Adjusting biaxial strain in the (001) plane to reach a chosen effective hole mass in Ge3SnSe2S2 (Pm)

Task: find the biaxial strain in the (001) plane at which the effective hole mass of Ge3SnSe2S2 (Pm) reached 0.68 mₑ, within 0.02 mₑ. Calculations were run with rev-vdW-DF2 in VASP. We could run the calculations at -1.5, 0, +1.5 and +3 %, and at no other settings.

The series began at 0 %, with a result of 0.40 mₑ. Since the value was too low and one run gave no direction, the next run was placed at +1.5 %. Result: 0.54 mₑ. The last two results, joined by a straight line, put the target near +3.0 %. The next run was at +3 %, the closest available, and gave 0.67 mₑ. The search ended here, since the result was inside the tolerance. Total: three runs.

Each run described above is listed here in the order it was done.

| strain (%) | hole mass (mₑ) |
|---|---|
| 0 | 0.40 |
| 1.5 | 0.54 |
| 3 | 0.67 |